At what strain along [001] under uniaxial stress does SrSi6N8 (Imm2) reach a mean nearest-neighbour distance of 1.7736 Å, within 0.0006 Å? I addressed this with a series of PBEsol calculations in VASP. Calculations can be carried out only at the following settings: -4.5, -3, -1.5 and 0 %.

I started the search at 0 %, which gave 1.7805 Å.

Given that stretching a crystal usually moves its atoms apart, and that the value so far was too high, the appropriate next setting was -1.5 %. At this setting I found 1.7774 Å.

The last two runs, joined by a straight line, point to about -3.3 %. At -3 %, the closest available setting, I obtained 1.7735 Å.

With this value inside the tolerance, I stopped the search after three runs in total.